**Finding the biaxial strain in the (001) plane at which Au2C2SN2O (Pm) reaches a target minimum direct gap**

Which biaxial strain in the (001) plane gives Au2C2SN2O (Pm) a minimum direct gap of 2.139 eV? We accept results within 0.006 eV. The calculations use GPAW 26.7.0 with PBEsol+D3(BJ). We did not relax the structures again. They had been relaxed with HSE06+D3 before. We can only run the calculation at 0, +1, +2 and +3 %. No other settings are available.

Our first calculation is at 0 %. It yields 2.098 eV.

The first run used the setting at one end of the range, and its result was too low. Only settings on one side remain. The next run uses +2 % and gives 2.159 eV.

Fit a straight line to the last two points. It predicts the target at about +1.3 %. So we try +1 %, which gives 2.128 eV.

The search ends without a match. The settings +1 % and +2 % are next to each other, and 2.139 eV lies between their results. Both miss the tolerance. +1 % comes closest, at 2.128 eV. Linear interpolation between the two gives about +1.4 %.